The question is at which biaxial strain in the (0001) plane the Fermi velocity of CoAg3 (P-6m2) reaches 4.71 ×10⁵ m/s, within 0.02 ×10⁵ m/s. Calculations with PBE in VASP are used to answer it. Calculations could be carried out only at the following settings: -2, -1, 0, +1 and +2 %.

At +2 %, the result was 4.28 ×10⁵ m/s.

Since the first run already sat at the end of the range and fell short of the target, the only settings left to test are on the opposite side. Setting 0 % was taken next and gave 4.53 ×10⁵ m/s.

A linear estimate from the last two results places the target near -1.4 %. The run at -1 %, the closest setting available, gave 4.62 ×10⁵ m/s.

The last two results, joined by a straight line, indicate roughly -2.0 %. At -2 %, the closest setting, the result was 4.71 ×10⁵ m/s.

This result falls within the accepted tolerance around the target of 4.71 ×10⁵ m/s. No further setting was tested.

The following table lists the runs in the order of their execution.

| strain (%) | mean Fermi velocity (×10⁵ m/s) |
|---|---|
| 2 | 4.28 |
| 0 | 4.53 |
| -1 | 4.62 |
| -2 | 4.71 |